With PBE in GPAW, the minimum direct gap of 12 crystals of four elements is calculated in turn to find one within 0.080 eV of 1.683 eV.

Earlier calculations give the mean nearest-neighbour distance of each candidate:

| candidate | mean nearest-neighbour distance (Å) |
|---|---|
| Zn4CdTe4S (Imm2) | 2.57 |
| NbVAg2O6 (R3) | 1.92 |
| BaCeO2F2 (R3m) | 2.35 |
| Cs2Zn3TeN2 (P6/mmm) | 2.50 |
| ZrSiGe2O8 (Cmmm) | 1.89 |
| Al4Sb2AsP (P3m1) | 2.52 |
| GaInBP3 (P3m1) | 2.22 |
| HfTi2Pb3O9 (Pmm2) | 2.03 |
| Mg2Zn2TeSe3 (Fmm2) | 2.55 |
| ZrTi2Pb3O9 (Cmm2) | 2.02 |
| YScAlN3 (C2/m) | 2.16 |
| Al2BAsP2 (I-4m2) | 2.25 |

Among crystals of four elements, a larger mean nearest-neighbour distance mostly goes with lower values of minimum direct gap, according to earlier results. The search uses this.

First comes GaInBP3, which gives 0.160 eV. The value is too low, so ZrSiGe2O8 is tried next for its smaller mean nearest-neighbour distance of 1.89 Å. It gives 1.941 eV. A straight line through the last two results puts the target at a mean nearest-neighbour distance of about 1.94 Å. Of the crystals left, NbVAg2O6 comes nearest (1.92 Å), and it gives 1.659 eV. That meets the target of 1.683 eV, and the search stops after three runs.